This entry records a search for the strain along [0001] under uniaxial stress at which AlB2AsP2 (P3m1) has a volume per atom of 15.49 Å³, to within 0.02 Å³. All runs use PBE in VASP. The accessible settings are limited to -1.2, 0, +1.2 and +2.4 %, and the answer is therefore confined to these values.

The initial run at 0 % returned 15.36 Å³. Since the value so far is too low and stretching a crystal usually gives it more volume, the search continued with +2.4 %. This run gave 15.62 Å³.

A straight line through the last two runs reaches the target at about +1.2 %. The nearest available setting, +1.2 %, gave 15.49 Å³. The target is thus met within the tolerance, and the search concludes.

All runs mentioned so far are summarised below, in the order they were made.

| strain (%) | volume per atom (Å³) |
|---|---|
| 0 | 15.36 |
| 2.4 | 15.62 |
| 1.2 | 15.49 |